### Finding the strain along [001] under uniaxial stress that gives NiPtMo (Imm2) the wanted transverse strain

I want to find the strain along [001] under uniaxial stress at which NiPtMo (Imm2) has a transverse strain of -0.80 %, to within 0.09 %. The runs use SevenNet-0 in SevenNet. The calculations can be set up at -2, -1, +1 and +2 %, and at no other settings.

I start at +1 %, which gives -0.43 %.
The value so far is too high. Since a crystal that is stretched in one direction usually shrinks across it, the next run moves to +2 %, which gives -0.85 %.
The result is within the tolerance, so no further runs are needed. The search took two runs in total.
Interpolated between the runs, -0.80 % exactly corresponds to roughly +1.88 %.